This section searches 8 crystals of two elements for one with a minimum direct gap of 4.34 eV. A deviation of 0.10 eV is allowed. Each candidate is calculated separately with QSGW in VASP. Before these calculations, all structures were relaxed with PBEsol.

The following table gives the mean atomic mass of each candidate, which is already known.

| candidate | structure | mean atomic mass (u) |
|---|---|---|
| In2O3 | R-3c | 56 |
| Y2Se3 | P-3m1 | 83 |
| TlCl | rock salt | 120 |
| CdS | wurtzite | 72 |
| Ga2O3 | R-3c | 37 |
| ZnS | wurtzite | 49 |
| MgO | rock salt | 20 |
| ZnO | rock salt | 41 |

The choice of candidate follows earlier results. For crystals of two elements, the minimum direct gap mostly falls as the mean atomic mass rises.

For the first run, I chose In2O3. Its calculated minimum direct gap is 3.64 eV. This is too low. The next choice is ZnS, which has a lower mean atomic mass of 49 u. Its result is 4.37 eV. ZnS meets the target with 4.37 eV. This took two runs.